Which of 15 crystals that contain potassium reaches a maximum zone-centre phonon frequency without LO shift of 375.84 cm⁻¹ within 20.00 cm⁻¹? I address this with PET-OMat-S calculations in UPET, one candidate after another. I use the known mean atomic mass of the candidates, given below, to guide the search.

| candidate | structure | mean atomic mass (u) |
|---|---|---|
| K4MgAsP | R3m | 40.94 |
| K2FeAgH6 | P4/mmm | 24.80 |
| KLuHf2Se6 | Amm2 | 104.49 |
| RbKVF6 | F-43m | 32.17 |
| K2PtI3Br | Amm2 | 104.84 |
| K3NaHg8 | P3m1 | 145.42 |
| Rb2K2PCl | R-3m | 52.59 |
| K3Ag3Bi2 | P-6m2 | 107.36 |
| KHgBr3 | R-3c | 95.88 |
| KPS3 | C2/m | 33.25 |
| K3GaP2 | C2/c | 41.49 |
| K4SrSe2I2 | P4/mmm | 72.86 |
| K2Cd2I3Cl3 | P-4m2 | 79.01 |
| K5LiSe3 | P-62m | 48.82 |
| KTiAsCl2 | P-6m2 | 46.56 |

Earlier results for crystals that contain potassium show that those with a higher mean atomic mass mostly have a lower maximum zone-centre phonon frequency without LO shift. I use this trend to guide the choice of the next candidate.

K3GaP2 is calculated first and gives 468.19 cm⁻¹. The result exceeds the target. I therefore choose K5LiSe3, whose mean atomic mass is higher at 48.82 u, and obtain 369.74 cm⁻¹. This crystal is the one sought, as its value is close enough to 375.84 cm⁻¹ to meet the tolerance.